I searched for the strain along [010] under uniaxial stress at which the calculated mean nearest-neighbour distance of OsP2 (Pnnm) equals 2.297 Å within 0.001 Å. All runs used PBE in VASP. Only a fixed set of settings could be run, namely -0.8, 0, +0.8 and +1.6 %.

My first calculation was made at -0.8 % and gave 2.282 Å. The last result was too low, and because stretching a crystal usually moves its atoms apart, the following run used 0 %. It returned 2.289 Å. The last two runs, joined by a straight line, point to about +0.91 %. I therefore calculated at +0.8 % and obtained 2.297 Å. The result meets the target of 2.297 Å within the tolerance, which ended the search after three runs.